Question: at which strain along [100] under uniaxial stress does the mean nearest-neighbour distance of TiNb3Ru4 (Cmmm) reach 2.6813 Å, within 0.0005 Å? Calculations with PBE in Quantum ESPRESSO are used to find out. Runs can be done only at -2, -1, 0, +1 and +2 %.

Beginning with +2 %, the value comes out at 2.6877 Å. Stretching a crystal usually moves its atoms apart. With the value too high, that points to +1 % as the next setting. Result: 2.6853 Å. On a linear estimate the target lies at about -0.7 %. The closest setting that can be run is -1 %: 2.6796 Å. A straight line through the last two runs reaches the target at about -0.4 %. The nearest available setting is 0 %, which gives 2.6823 Å. Neither -1 % nor 0 % comes within the tolerance, though 2.6813 Å lies between their results and no setting lies between them. Nearest: 0 %, with 2.6823 Å. Drawing a straight line between the results gives about -0.4 %.